## Searching crystals that contain bismuth for a given effective electron mass

Using RPBE in GPAW, we calculate the effective electron mass of 8 crystals that contain bismuth one after the other until one reaches 0.63 mₑ within 0.03 mₑ. A relaxation with PBE precedes these calculations and fixes the crystal structures.

The starting point is the band gap of each candidate, which earlier calculations supply as follows.

```
candidate   structure  band gap (eV)
Na3BiSbCl9       P3m1           2.58
LuAlBi2O6          R3           2.97
TiWBi2O8           C2           1.99
Tl3BiSbCl9       P3m1           2.64
BiSbSe3            Cc           0.74
K3BiSbCl9        P3m1           2.70
Cs3KAg2Bi2         Pm           0.85
Rb3BiSbCl9       P3m1           2.79
```

Within crystals that contain bismuth, a crystal with a larger band gap mostly also has a larger effective electron mass, according to earlier results. The choice of the next candidate rests on this.

1. The first candidate is Rb3BiSbCl9, and its effective electron mass comes out as 1.05 mₑ.
2. We are above the target and move to TiWBi2O8, whose band gap of 1.99 eV is smaller. This gives 0.81 mₑ.
3. Too high a value calls for a smaller band gap. With 0.85 eV, Cs3KAg2Bi2 fits, and its calculation yields 0.20 mₑ.

This search does not reach its target of 0.63 mₑ. After three runs, the results and the guiding rule confine the band gap of the wanted crystal to values between 0.85 eV and 1.99 eV, a range that no untried candidate occupies. The value nearest to it is 0.81 mₑ, obtained for TiWBi2O8.